Which share of Te replaced by Se gives InSbTe3 (single layer) a lattice parameter a of 4.239 Å, to within 0.010 Å? This is determined by calculations with PBEsol in GPAW. The choice of setting is restricted to 0, 16.7, 66.7, 83.3 and 100 %.

The first run, at 16.7 %, gives 4.208 Å. This is under the target. A second point is needed to see which way to move, so the next run is at 66.7 %: 4.074 Å. From the last two runs, a linear estimate gives roughly 5 %. The closest setting that can be used is 0 %. It yields 4.238 Å. That meets the target of 4.239 Å. Search complete.